We wish to determine the share of Ni replaced by Pt that brings the net spin moment per atom of CoNi3 (Cu3Au type) to 0.84 μB, to within 0.01 μB. The calculations are made in FLEUR with LDA (VWN). All structures had been relaxed beforehand, using r2SCAN. The available settings are limited to 0, 16.7, 66.7, 83.3 and 100 %, and the answer must be sought among these.

The first run, at 100 %, gives 0.69 μB. With the first run at an end of the range and its result too low, the remaining candidates lie on one side. 83.3 % is run next and gives 0.77 μB. If we draw a straight line through the last two runs, it meets the target at roughly 69 %. We therefore take the nearest available setting, 66.7 %, and obtain 0.84 μB. With this result the target is met within the tolerance. In total the search required three runs.